The aim is to find, among 10 crystals that contain bismuth, a crystal with a band gap of 0.948 eV, to within 0.040 eV. Each candidate is calculated in turn with PBE in VASP.

The table shows the mean atomic mass, which is known for all candidates.

| candidate | structure | mean atomic mass (u) |
|---|---|---|
| Co7Ag2Sn2Bi | P3m1 | 89.56 |
| Bi4PClO4 | C2/m | 96.63 |
| Ga2BiP | R3m | 94.85 |
| K2CuBiCl6 | Fm-3m | 56.34 |
| AlFeBi2O6 | R3 | 59.68 |
| Bi4Sb | I4/mmm | 191.54 |
| Ba2TaBiS6 | R-3 | 85.70 |
| Cs4NbBiCl12 | P-3m1 | 69.94 |
| Cd2BiAsS6 | P-31c | 70.11 |
| BaPd2Bi2 | P4/mmm | 153.63 |

Guide for the choice: in earlier results for crystals that contain bismuth, crystals with a higher mean atomic mass have mostly had a smaller band gap.

I start with Bi4PClO4, which gives 0.465 eV. That is too low, so I turn to a crystal with a lower mean atomic mass: K2CuBiCl6, at 56.34 u. It gives 0.931 eV. That puts it within the tolerance of the target, so this is the crystal sought, found after two runs.